The aim is to determine at which share of Ga replaced by Al the band gap of ScGa3O6 (Cm) reaches 3.0 eV, within 0.1 eV. This is addressed with calculations at the PBEsol level in Quantum ESPRESSO. Calculations are available only at 0, 33.3, 66.7 and 100 %.

The search begins at 100 %, where the result is 4.3 eV. A value that is too high at the very edge of the range leaves only one direction open. Accordingly, 33.3 % is tried next, with a result of 3.1 eV. This is within the tolerance of the target, and the search ends here.